## Tuning the density of TiO2 (P4_2/mnm) by biaxial strain in the (001) plane

The aim is to determine at which biaxial strain in the (001) plane the density of TiO2 (P4_2/mnm) reaches 4.10 g/cm³, within 0.01 g/cm³. This is addressed with calculations at the PBE level in VASP 6.6.1. Calculations are available only at -1.5, -0.75, 0, +0.75 and +1.5 %.

Initially, a run is made at 0 %. It returns 4.14 g/cm³.

The value obtained so far is too high. Since stretching a crystal usually lowers its density, the next setting is +0.75 %, which gives 4.10 g/cm³.

With this result inside the tolerance, the search is complete after two runs.